### A search among crystals that contain hafnium for a chosen volume per atom

The question was which of 8 crystals that contain hafnium has a volume per atom of 10.9 Å³, within 0.2 Å³. The volume per atom had to be calculated with PBE+SOC in VASP 6.6.1 for one candidate at a time.

The mean atomic mass is already known for every candidate and is listed below:

| candidate | structure | mean atomic mass (u) |
|---|---|---|
| HfO2 | fluorite | 70.2 |
| HfN | rock salt | 96.2 |
| HfB2 | P6/mmm | 66.7 |
| HfC | zinc blende | 95.3 |
| HfC | rock salt | 95.3 |
| HfRu | CsCl type | 139.8 |
| HfB | rock salt | 94.7 |
| HfRh3 | Cu3Au type | 121.8 |

For crystals that contain hafnium, earlier results indicate that the volume per atom is mostly larger where the mean atomic mass is higher. The choice of candidates followed this.

I began with HfB, whose volume per atom came out as 14.1 Å³.

The result being too high, the next candidate was HfB2, which has a lower mean atomic mass (66.7 u). It gave 9.9 Å³.

Joining the last two results by a straight line suggests a mean atomic mass of about 73.4 u. I took HfO2 (70.2 u), the nearest of those left, and obtained 10.9 Å³.

This crystal is therefore the one sought, found after three runs.